Goal: a maximum zone-centre phonon frequency without LO shift of 193.3 cm⁻¹, within 20.0 cm⁻¹, among 8 crystals with the rock-salt structure. Candidates are calculated singly with LDA in Quantum ESPRESSO.

Table: bulk modulus for each candidate, taken from earlier calculations.

\begin{tabular}{lr}
\hline
candidate & bulk modulus (GPa) \\
\hline
ScN & 229.11 \\
CaTe & 44.73 \\
TaC & 361.31 \\
AgCl & 70.01 \\
MgSe & 69.43 \\
LiI & 25.92 \\
TiN & 320.91 \\
SrS & 58.65 \\
\hline
\end{tabular}

Among crystals with the rock-salt structure, a higher bulk modulus mostly goes with a higher maximum zone-centre phonon frequency without LO shift, as earlier results show. The search uses this to pick candidates. The first candidate is CaTe, with a maximum zone-centre phonon frequency without LO shift of 170.7 cm⁻¹. The result is too low. With a higher bulk modulus of 58.65 GPa, SrS is next and gives 193.9 cm⁻¹. That meets the tolerance. The search ends here after two runs.